This search targets a mean nearest-neighbour distance of 1.9787 Å, within 0.0010 Å, for LaYTa2O8 (P2). The variable is the biaxial strain in the (010) plane, and PBEsol calculations in VASP supply each value. Runs are available at -2, -1, 0, +1 and +2 % and at no other settings.

The first run, at 0 %, gives 1.9924 Å. The current result is too high, and stretching a crystal usually moves its atoms apart. The next run therefore uses −1 % and yields 1.9855 Å. The linear estimate from the last two runs points to about −2.0 %. We run the nearest available setting, −2 %, and obtain 1.9789 Å. With this result inside the tolerance, the search concludes.